We look for the biaxial strain in the (001) plane that brings the minimum direct gap of La2Ti2O7 (Cmc2_1) to 3.253 eV within 0.010 eV, using PBE in VASP 6.6.1. Runs are possible at -2.25, -1.5, -0.75 and 0 %, and at no other setting.

We start at 0 % and obtain 3.094 eV. We start at the end of the available settings, and the value comes out too low. The remaining settings all lie on one side, so we take −0.75 % next and find 3.193 eV. Through the last two results, a straight line hits the target near −1.20 %. At −1.5 %, the nearest setting we can use, we get 3.258 eV. We accept this result, since it falls within the tolerance around the target 3.253 eV. The search ends after three runs.